Finding the biaxial strain in the (010) plane that gives HfSi2SnO8 (P2) a chosen density

The question is which biaxial strain in the (010) plane brings the density of HfSi2SnO8 (P2) to 5.82 g/cm³, within 0.01 g/cm³. Calculations with PBE in SIESTA 5.4.2 answer it. The available settings are -1, 0, +1 and +2 %. No others can be run.

Run one is at +1 %. It gives 5.74 g/cm³. So far the result is too low. Since stretching a crystal usually lowers its density, the next setting is -1 %. It gave 5.86 g/cm³. A straight line through the last two runs reaches the target near -0.3 %. The nearest available setting is 0 %. It gives 5.80 g/cm³. The results for -1 % and 0 % straddle 5.82 g/cm³. These settings are neighbours. Neither result is close enough. 0 % gives the nearest value, 5.80 g/cm³. A straight line between the two results meets the target near -0.3 %.